## Biaxial strain in the (0001) plane and the density of Al4As3P (R3m)

At which biaxial strain in the (0001) plane does the density of Al4As3P (R3m) reach 3.65 g/cm³, within 0.01 g/cm³? Calculations with GFN1-xTB in tblite 0.8.0 answer this. The available settings are -3, -1.5, 0, +1.5 and +3 %. No others can be used.

A first run at 0 % gives 3.50 g/cm³. A value that is too low calls for a change of setting. Since stretching a crystal usually lowers its density, the change went toward -1.5 %. This gave 3.57 g/cm³.

By a linear estimate from the last two runs, the target lies near -3.2 %. The closest setting is -3 %. Its result is 3.65 g/cm³. This meets the target of 3.65 g/cm³ within the tolerance. The search ends after three runs.